To find the share of O replaced by P that brings the distance to the site's neighbours of BeO (wurtzite) to 2.005 Å within 0.005 Å, a series of PBEsol calculations was run in the unnamed plane-wave code. Calculations are, however, available only at 0, 2.78, 4.17 and 6.25 %, so the answer must be drawn from these settings alone.

The first run, at 2.78 %, gives 1.976 Å. The result lies below the target, but one run cannot indicate the direction to move. A second run at 6.25 % gives 2.004 Å. This falls within the tolerance, and the search concludes after two runs.